## A search of crystals that contain copper for a given formation energy

The target is a formation energy of -0.604 eV/atom, within 0.050 eV/atom, among 10 crystals that contain copper. Calculations with r2SCAN in VASP 6.6.1 were done for one candidate at a time.

The table below lists the mean nearest-neighbour distance of each candidate, taken from earlier calculations.

| candidate | mean nearest-neighbour distance (Å) |
|---|---|
| Zn2CuO3 (P3m1) | 1.95 |
| InCu3Ag2Sn2 (Pm) | 2.65 |
| In4Cu3Sn (P4mm) | 2.85 |
| CuInS2 (Aem2) | 2.34 |
| AlInCu2S4 (P-3m1) | 2.22 |
| CuAuBiSb (P3m1) | 2.71 |
| AlInCu2Te4 (I-4) | 2.62 |
| CuPd3Sn2 (Immm) | 2.68 |
| ZnCuSn4O10 (Amm2) | 2.00 |
| CdCu2PbTe4 (I-42m) | 2.66 |

Earlier results for crystals that contain copper show that those with a larger mean nearest-neighbour distance mostly have a higher formation energy, and this was used to guide the choice of candidates.

For the first candidate, Zn2CuO3, the formation energy is -1.255 eV/atom. Since the result is too low, I moved to CuInS2, whose mean nearest-neighbour distance is larger at 2.34 Å, and this gives -0.614 eV/atom. Since this is within the tolerance, the search ended here with the crystal that was being looked for, having needed two runs.